To find which of 8 crystals that contain chromium has a net spin moment per atom of 0.21 μB within 0.04 μB, candidates are calculated singly with optB88-vdW in SIESTA. The crystal structures were relaxed beforehand with PBE. For each candidate, the density of states near the Fermi level is known from earlier calculations:

| candidate | structure | DOS within 0.2 eV of the Fermi level (states/eV per atom) |
|---|---|---|
| Hf4Cr2CN | P-3m1 | 0.62 |
| CrMoC2 | P4/mmm | 0.51 |
| Ti4Cr2CN | P-3m1 | 0.63 |
| Cr2GaCo | Heusler | 1.15 |
| BaCrSb2 | I4/mmm | 0.76 |
| ScCrB4 | Pmmm | 0.23 |
| Cr2AsP | P-6m2 | 0.63 |
| MnCrAlSb | P2_1 | 0.79 |

The choice among crystals that contain chromium is guided by earlier results. Within crystals that contain chromium, a higher density of states near the Fermi level mostly comes with a larger net spin moment per atom.

First, Ti4Cr2CN is calculated: 0.52 μB.

This is too high, so a crystal with a lower density of states near the Fermi level is next: CrMoC2, at 0.51 states/eV per atom. It gives 0.48 μB.

Too high, so the search moves to a lower density of states near the Fermi level. ScCrB4, with 0.23 states/eV per atom, gives 0.19 μB.

This is the crystal that was looked for, and the search ends.